This search looked among 9 crystals that contain nitrogen for one with a band gap of 0.576 eV, within 0.090 eV. Candidates were calculated one after another using RPBE in Quantum ESPRESSO. The crystal structures had been relaxed with PBEsol before these calculations. Known values of mean atomic mass for the candidates are listed below.

| candidate | mean atomic mass (u) |
|---|---|
| ZrTaN2 (P-6) | 75.05 |
| Ga3PN2 (P-1) | 44.69 |
| Ge2SiN4 (spinel) | 32.77 |
| HfSi3Ge2N8 (Pm) | 37.15 |
| ZrMo2CN2 (I4/mmm) | 53.86 |
| Sc6InN7 (R-3m) | 34.47 |
| Rb2S3N2O3 (Pm) | 34.31 |
| TaVN2 (P-6) | 64.98 |
| Si2CN4 (P2_1/m) | 17.74 |

In earlier results for crystals that contain nitrogen, those with a higher mean atomic mass mostly had a smaller band gap, and this trend guided the search.

The search began with TaVN2, whose band gap came out as 0.000 eV. To raise the value, a lower mean atomic mass was needed. ZrMo2CN2, with a mean atomic mass of 53.86 u, came next and gave 0.000 eV. This was too low, so a crystal with a lower mean atomic mass came next: Ga3PN2, with a mean atomic mass of 44.69 u. It gave 0.632 eV. This crystal satisfied the target within the tolerance, and no further candidates were checked.